At which biaxial strain in the (0001) plane does the minimum direct gap of SiO2 (P3_121) reach 6.713 eV, within 0.010 eV? r2SCAN calculations in the unnamed plane-wave code answer this. No setting other than 0, +1.2, +2.4 and +3.6 % can be run.

Starting point: +2.4 %, giving 6.757 eV. Too high. With a single point the direction is unknown, so we try +1.2 %, which gives 6.823 eV. A linear estimate based on the last two runs gives about +3.2 %. The closest setting available is +3.6 %, with 6.686 eV. Between the neighbouring settings +2.4 % and +3.6 % the result passes 6.713 eV, yet both miss the tolerance. The nearer is +3.6 % at 6.686 eV, and interpolating between them gives roughly +3.1 %.